Take SrS (rock salt). We change its biaxial strain in the (001) plane until the in-plane stress is -2.312 GPa, within 0.200 GPa. The calculations are PBEsol, done in VASP 6.6.1. There are runs at -1.5, -0.75, +0.75 and +1.5 %. Those are the only settings we can use.

We start at +1.5 %. The result is 1.845 GPa. Right now we are too high. From physics, more stretching needs more tensile stress. So the next run should use -0.75 %. That run gives -1.072 GPa. From a straight line through the last two runs, the target sits at roughly -1.71 %. Running at -1.5 %, the closest option, gives -2.256 GPa. This meets the target -2.312 GPa within the tolerance. No more runs are needed.